To find at which biaxial strain in the (001) plane the density of LaAlO3 (cubic perovskite) comes to 6.299 g/cm³, within 0.010 g/cm³, we ran calculations with PBE in VASP 6.6.1. Runs are possible at -0.8, 0, +0.8 and +1.6 % and at no other setting.

Starting at +0.8 %, the calculation gives 6.358 g/cm³. The value so far is too high. Since stretching a crystal usually lowers its density, the next run moves to +1.6 %, which gives 6.295 g/cm³. This is within the tolerance, so the search ends here after two runs.